# Finding a wanted ionisation energy among single layers that contain antimony

I used r2SCAN+rVV10 in VASP to find which of 12 single layers that contain antimony reaches an ionisation energy of 4.65 eV. The tolerance was 0.04 eV, and each run covered one candidate.

Here is the band gap of each candidate, taken from earlier calculations.

| candidate | band gap (eV) |
|---|---|
| BiSbTeSe2 | 1.13 |
| Bi4Sb2Te8S | 0.92 |
| Sb4Se3S3 | 0.78 |
| SnSb2Te4 | 0.77 |
| Ge2Sb2S5 | 0.75 |
| BSb | 0.45 |
| PbSb2Te4 | 1.00 |
| BiSb5Te6Se3 | 0.83 |
| GeSnSb4Te8 | 0.61 |
| Sb4Te3Se3 | 0.41 |
| Bi2Sb2Te4SeS | 0.93 |
| Ge2Sb2Se5 | 0.73 |

The choice was guided by earlier results for single layers that contain antimony. In those, a larger band gap mostly came with a higher ionisation energy.

Bi2Sb2Te4SeS came first. Its ionisation energy is 5.30 eV. Too high, so I picked GeSnSb4Te8, whose band gap is smaller at 0.61 eV. Its result is 4.80 eV. From the last two runs, a linear estimate gives a band gap of roughly 0.51 eV. BSb has 0.45 eV, the nearest of those left. The result is 4.67 eV. The answer is BSb, at 4.67 eV.